We search 11 crystals that contain germanium for a mean nearest-neighbour distance of 1.781 Å, allowing 0.040 Å either way. One candidate at a time, the mean nearest-neighbour distance is calculated with vdW-DF-cx in SIESTA. Here is the mean atomic mass of each candidate, known before the search begins.

| candidate | mean atomic mass (u) |
|---|---|
| GeBiSbTe4 (I-4m2) | 131 |
| GeO2 (P6_422) | 35 |
| HfNiGe (half-Heusler) | 103 |
| ZnGeO3 (Amm2) | 37 |
| TaGe (P2_13) | 127 |
| ZnGeN2 (Pna2_1) | 42 |
| ScInGe2Te5 (P3m1) | 105 |
| Mg2SiGeSe6 (R3) | 62 |
| Ni4SiGe3 (Pm) | 60 |
| GeSnO4 (Cmmm) | 43 |
| ZrTi3Si3Ge (Pm) | 49 |

Among crystals that contain germanium, a higher mean atomic mass usually goes with a larger mean nearest-neighbour distance, according to earlier results. This helps us decide which candidate to try next. We begin with ScInGe2Te5, which gives 2.920 Å. Too high. The next candidate should have a lower mean atomic mass, so we pick ZnGeO3, with 37 u, and get 1.825 Å. We are too high, which points to a crystal with a lower mean atomic mass. With 35 u, GeO2 fits, and it gives 1.768 Å. This is the crystal that meets the target, found after three runs.